**Searching among crystals of four elements for a given transverse speed of sound**

The goal is a crystal with a transverse speed of sound of 2.22 km/s, within 0.08 km/s, from among 9 crystals of four elements. Each candidate is computed separately using MACE-MPA-0 in MACE. Earlier calculations provide the following volume per atom for the candidates.

```
candidate           volume per atom (Å³)
NiAgPt2Si4 (Pm)                     14.9
ZrHf3C3N (Pmmm)                     12.4
NdMn6Si3Ge3 (P3m1)                  14.3
Ba2TaGaO6 (P4/mmm)                  13.8
TiVCo2Si2 (Pmn2_1)                  12.6
Ca2SnPBr3 (P4/mmm)                  30.2
VCrWN3 (P3m1)                        9.0
NbCrMo2N4 (P2/m)                     9.9
Fe3NiPdPt (Amm2)                    13.3
```

Among crystals of four elements, a larger volume per atom has mostly gone with a lower transverse speed of sound in earlier results. The choice of candidates follows this. Starting with Fe3NiPdPt, the result is 2.60 km/s. The value lies above the target. Next comes NiAgPt2Si4, which has a larger volume per atom, namely 14.9 Å³, and gives 2.17 km/s. This crystal is the one sought, and the search ends.